Question: what biaxial strain in the (100) plane gives Sn2Se3S (C2/m) an in-plane stress of −1.2 GPa, within 0.2 GPa? Runs at several settings with PBE+D3(BJ) in VASP answer it. Possible runs are restricted to the settings -2, -1, +1 and +2 %.

A first calculation at +2 % gives 2.1 GPa.

Current value: too high. Because more stretching needs more tensile stress, the search moves toward +1 %. Result: 1.1 GPa.

Drawing a straight line through the last two points puts the target near −1.3 %. We run at −1 %, the closest setting, and get −1.2 GPa.

The result falls within the tolerance. No further runs are needed.